Goal: a volume per atom of 14.405 Å³ ± 0.020 Å³ for K2NaAlF6 (Fm-3m), by varying the biaxial strain in the (111) plane. Calculations: PBE, Quantum ESPRESSO. Runs are possible only at -0.75, 0, +0.75 and +1.5 %.

Start at 0 %, which gives 14.134 Å³. The current value is too low. As stretching a crystal usually gives it more volume, +1.5 % is the setting to try next. It gives 14.411 Å³. This lies within the tolerance. Done after two runs.